### Zr2HfN3 (I4/mmm): finding the strain along [001] under uniaxial stress that gives the wanted uniaxial stress

Using SevenNet-0 in SevenNet, I searched for the strain along [001] under uniaxial stress at which Zr2HfN3 (I4/mmm) has a uniaxial stress of 5.3 GPa, within 0.6 GPa. The available runs are at -1.6, -0.8, +0.8 and +1.6 %, and computing at any other setting was not possible.

A first run at -0.8 % yields -3.1 GPa. So far the result is too low, and more stretching needs more tensile stress. That points to +0.8 %, and running it gave 2.8 GPa. Based on a straight line through the previous two runs, about +1.48 % should do it. Running at +1.6 %, the nearest option, gives 5.4 GPa. Done: +1.6 % gives 5.4 GPa, close enough to 5.3 GPa, after three runs.